The task is to find which of 8 crystals of three elements has an elastic constant C44 of 44.33 GPa, within 4.00 GPa. We shall calculate the elastic constant C44 with PET-OMAD-S in UPET, taking one candidate after another. The table below lists the volume per atom of each candidate, taken from earlier calculations.

| candidate | structure | volume per atom (Å³) |
|---|---|---|
| AgPtRh3 | R3m | 14.35 |
| CsLaSe2 | R-3m | 35.00 |
| K4HgP2 | R-3m | 34.73 |
| TaNbIr6 | P-6m2 | 14.59 |
| Rb2Mg5Sn3 | I4/mmm | 29.56 |
| ScAgSn | half-Heusler | 22.07 |
| Ta4NbC5 | I4/mmm | 10.96 |
| InSiB | P6_3/mmc | 17.07 |

A helpful pattern from earlier results on crystals of three elements is that a larger volume per atom usually comes with a lower elastic constant C44. We follow it when choosing.

We begin with CsLaSe2, which gives an elastic constant C44 of 18.85 GPa.

The result is below the target, so the next candidate should have a smaller volume per atom. We choose Rb2Mg5Sn3, with 29.56 Å³, and get 12.56 GPa.

Against the rule of thumb, Rb2Mg5Sn3 takes us further from the target. This shows that volume per atom is not the only thing that matters, but we continue. We are below the target, so we go to ScAgSn, whose volume per atom is smaller at 22.07 Å³. This gives 46.13 GPa.

This lies within the tolerance, so we have found our crystal after three runs.